### Matching a wanted elastic constant C13 within crystals of three elements

Target: an elastic constant C13 of 54.39 GPa within 4.00 GPa, among 12 crystals of three elements. Each candidate is calculated in turn with PET-MAD-S 1.6+D3(BJ) in UPET 0.3.1.

The volume per atom of each candidate is known from earlier calculations:

| candidate | structure | volume per atom (Å³) |
|---|---|---|
| CdSiAs2 | I-42d | 23.56 |
| Li5Br2Cl3 | R-3m | 17.70 |
| Sc2AlN3 | P-3m1 | 10.13 |
| Ru4Ge3Sn | R3 | 14.91 |
| MgZnSe2 | P-6m2 | 22.95 |
| MgSbSe3 | R-3 | 25.85 |
| YAgS2 | P3m1 | 22.98 |
| TiSnO3 | P4mm | 13.06 |
| ZnGeBr6 | R3 | 27.44 |
| Al5AsN4 | I-4 | 12.20 |
| ZrSn3S8 | P-3m1 | 22.96 |
| GaCuSe2 | I-42d | 21.49 |

Earlier results for crystals of three elements show that a larger volume per atom mostly goes with a lower elastic constant C13. This guides the choice among the candidates.

For ZnGeBr6, the first candidate, the elastic constant C13 is 3.67 GPa.

Too low, hence a smaller volume per atom. GaCuSe2, at 21.49 Å³, gives 55.97 GPa.

With the result inside the tolerance of the target, this crystal is the one sought. The search took two runs.